Screening crystals that contain scandium by electron mean free path at 300 K

There are 10 crystals that contain scandium to choose from, and the one wanted has an electron mean free path at 300 K of 6.60 nm, to within 0.30 nm. Its electron mean free path at 300 K is found by calculations with PBEsol in the unnamed code, done for one candidate after another. The Fermi velocity of each candidate is already known from earlier calculations and is listed in the table below.

| candidate | structure | mean Fermi velocity (×10⁵ m/s) |
|---|---|---|
| MgScAg2 | Heusler | 5.28 |
| Sc2GeS | R-3m | 4.26 |
| ScAg2 | I4/mmm | 5.20 |
| ScHfN2 | R-3m | 8.71 |
| ScPt3 | Cu3Au type | 3.92 |
| ScZr3 | Cu3Au type | 3.54 |
| Sc3In | Cu3Au type | 1.81 |
| Sc2ZnGa | P4/mmm | 3.42 |
| ScSi | Cmcm | 4.30 |
| ScTiN2 | R-3m | 5.97 |

Among crystals that contain scandium, a higher Fermi velocity has mostly been found together with a longer electron mean free path at 300 K in earlier results, so this helped decide which candidate to try next.

For the first candidate, MgScAg2, the calculated electron mean free path at 300 K is 7.54 nm.

The result lies above the target, so ScAg2 is tried next, as its Fermi velocity is lower (5.20 ×10⁵ m/s). It gives 18.96 nm.

The result for ScAg2 does not follow the rule of thumb and lies further from the target. This means that other things besides the Fermi velocity play a part, and the search goes on. Since the result is above the target, a crystal with a lower Fermi velocity is chosen next. This is Sc3In, whose Fermi velocity is 1.81 ×10⁵ m/s, and it gives 2.02 nm.

A linear estimate points to a Fermi velocity of about 2.73 ×10⁵ m/s. Among the remaining crystals, Sc2ZnGa is closest (3.42 ×10⁵ m/s). For it, 6.81 nm is found.

The result is within the tolerance, which means this crystal is the answer, found after four runs.